Calculations with LDA in CP2K were used to find the thickness of a film with (11-20) faces at which ZnGeN2 (R3m) has a minimum direct gap of 0.759 eV, within 0.006 eV. All structures used here had first been relaxed with PBEsol. Runs can only be carried out at the following settings: 4.8, 6.4, 8 and 9.5 Å.

First, a run at 8 Å was made, giving 0.412 eV. Too low a value was obtained, and one run does not show which way to go. A second run at 4.8 Å gave 0.774 eV. With the target between the results at 4.8 Å and 8 Å, the run at 6.4 Å, lying between these, was made next and gave 0.759 eV. This agrees with the target of 0.759 eV within the tolerance. In total, three runs were made.